## Dependence of the density of ZrGeO4 (I-4m2) on pressure

The target is a density of 5.07 g/cm³ ± 0.01 g/cm³ for ZrGeO4 (I-4m2). The pressure is varied, and each setting is evaluated with PBE in CP2K. Only the settings 0, 2, 4, 6 and 8 GPa can be used for the runs.

An initial calculation at 0 GPa resulted in 4.84 g/cm³. It is known that pressure raises the density. Because the current value is too low, 4 GPa was chosen next, and it yielded 4.96 g/cm³. Joining the last two results by a straight line puts the target at roughly 7.7 GPa. At 8 GPa, the nearest available setting, the result was 5.07 g/cm³. With this result inside the tolerance, the search was concluded after three runs.